The task is to find, among 10 crystals of space group Imm2, one with a Debye temperature of 276.9 K to within 9.0 K. Candidates are calculated one by one with LDA in CP2K. Values of the volume per atom from earlier calculations are given for each candidate in the table below.

| candidate | volume per atom (Å³) |
|---|---|
| Al2InSb3 | 30.007 |
| Ga3As2P | 21.336 |
| Al3Sb2As | 26.232 |
| ZnCd2Se3 | 25.472 |
| Al3As2P | 21.516 |
| ZnCd2S3 | 22.331 |
| Al2GaSb2As | 26.143 |
| Al3PN2 | 12.738 |
| AlGa4Sb5 | 27.909 |
| ZnCd2Te3 | 31.336 |

In earlier results for crystals of space group Imm2, those with a larger volume per atom have mostly shown a lower Debye temperature. The search makes use of this.

Al2GaSb2As is taken first. Its Debye temperature is 307.4 K. With the result above the target, AlGa4Sb5 follows, having a volume per atom of 27.909 Å³, which is larger. Its result is 272.7 K. The result falls within the tolerance of the target, so this is the crystal being sought.